Calculations with PBEsol, carried out in the unnamed plane-wave code, were used to determine the pressure at which the width of the top valence band of MgSe (rock salt) equals 2.60 eV within 0.02 eV. Results exist for the settings -2, -1, 0, 0.9, 2.1, 4.5, 9, 15, 22.5 and 30 GPa only. Intermediate settings were not computed.

The run at 30 GPa, the first of the series, gives 3.52 eV. The search began at the end of the range of settings. That result exceeded the target, which leaves settings in only one direction. Accordingly, 4.5 GPa followed, with a result of 2.76 eV. From the last two points, a linear estimate puts the target at roughly −0.87 GPa. The nearest setting is −1 GPa, where the result is 2.52 eV. A straight line through the last two runs reaches the target at about 0.83 GPa. The nearest available setting is 0.9 GPa, which gives 2.61 eV. As the result falls within the tolerance, the search is complete.